# Search for a wanted elastic constant C11 among crystals of space group P6_3/mmc that contain zinc

Among 13 crystals of space group P6_3/mmc that contain zinc, the task is to find one with an elastic constant C11 of 197.89 GPa, within 5.00 GPa. The elastic constant C11 is calculated with MACE-MPA-0 in MACE, one candidate at a time. The table below lists the volume per atom of every candidate, taken from earlier calculations.

| candidate | volume per atom (Å³) |
|---|---|
| Ti2Zn | 16.18 |
| V4ZnC3 | 10.53 |
| ScZnTl | 20.72 |
| Zn4AlGaO7 | 11.41 |
| Zn4Ga2O7 | 11.73 |
| Zn2In2O5 | 13.52 |
| GdZnTl | 23.48 |
| Zn4AlInO7 | 12.02 |
| ScZn4AlO7 | 11.75 |
| Zn2AlInO5 | 11.87 |
| LaZnRu2 | 18.50 |
| LaZnPd2 | 20.87 |
| LaZnPt2 | 19.35 |

Since earlier results for crystals of space group P6_3/mmc that contain zinc mostly pair a larger volume per atom with a lower elastic constant C11, the volume per atom of each candidate serves as a guide to its elastic constant C11.

We start with LaZnRu2, which gives 153.42 GPa. The result is below the target. We therefore move to a crystal with a smaller volume per atom, namely Ti2Zn (16.18 Å³), which gives 197.92 GPa. This is the crystal the search was looking for.